Calculations with PBEsol in VASP were used to find the strain along [001] under uniaxial stress at which Fe3Co4Pt (Cmmm) has a density of 10.784 g/cm³, within 0.005 g/cm³. Calculations are available only at -2.4, -1.2, 0, +1.2 and +2.4 %.

We started at 0 % and obtained 10.816 g/cm³. So far the result is too high. It is known that stretching a crystal usually lowers its density. The search therefore moves to +2.4 %. There the value is 10.758 g/cm³. Drawing a straight line through the last two results gives about +1.3 % for the target. The closest setting available, +1.2 %, gave 10.786 g/cm³. This lies within the tolerance of the target value. No further runs are needed.